The bulk modulus of Li2S (antifluorite) should reach 39 GPa, within 1 GPa. The biaxial strain in the (110) plane needed for this is found by PBEsol calculations in Quantum ESPRESSO. Results can be obtained for -1.5, 0, +1.5 and +3 %, but not for intermediate or other settings.

Starting at 0 %, the result is 42 GPa. This lies above the target. To find the direction, a second run is made at +3 %, which gives 35 GPa. A straight line through the last two runs reaches the target at about +1.3 %. The nearest available setting, +1.5 %, gives 39 GPa. With the target of 39 GPa met within tolerance, no further run is needed. The search took three runs.